The target is a strain normal to the plane of −0.8 % ± 0.1 % for Mg2ZnO3 (P-6m2). The biaxial strain in the (0001) plane is varied and each setting is evaluated with r2SCAN in VASP. Calculations are available only at the following settings: -1, -0.5, +0.5 and +1 %.

The first run, at −1 %, gives 0.8 %.

The result so far is too high. Given that a crystal that is stretched in a plane usually gets thinner across it, +0.5 % is chosen next and yields −0.4 %.

A straight line through the last two runs reaches the target at about +1.00 %. The nearest available setting, +1 %, gives −0.8 %.

With −0.8 % at +1 %, the search ends after three runs.

The complete run sequence, in order of execution, is given below.

```
strain (%)	normal strain (%)
-1	0.8
0.5	-0.4
1	-0.8
```